13 crystals that contain scandium are candidates. Target effective hole mass: 0.52 mₑ, within 0.05 mₑ. Each is calculated in turn with LAK in VASP 6.6.1. Before these runs, each structure was relaxed with PBEsol.

Earlier calculations give the band gap of each candidate:

```
candidate	band gap (eV)
ScBN2 (P3m1)	2.51
ScAl2GaN4 (P-42m)	3.89
Li4Sc2BiSbS8 (P-1)	1.47
Y6ScInN8 (P2/m)	1.08
Y2ScAlN4 (C2/m)	0.92
ScAl2InO6 (P-3m1)	3.90
ScInN2 (Pmmn)	2.47
Sc3AlN4 (I4/mmm)	0.99
Y6ScAlN8 (P2/m)	0.78
ScAlGaN3 (P3m1)	2.03
Sc5GaIn2N8 (Cm)	1.72
ScZn2CuS4 (I-42m)	1.93
Sc3InN4 (R-3m)	1.27
```

Among crystals that contain scandium, a larger band gap has mostly gone with a larger effective hole mass in earlier results. The choice follows this.

Beginning with Y2ScAlN4, the result is 0.46 mₑ. The value lies below the target, and a candidate with a larger band gap is taken: Y6ScInN8 (1.08 eV), which gives 0.51 mₑ. This is the crystal sought, found after two runs.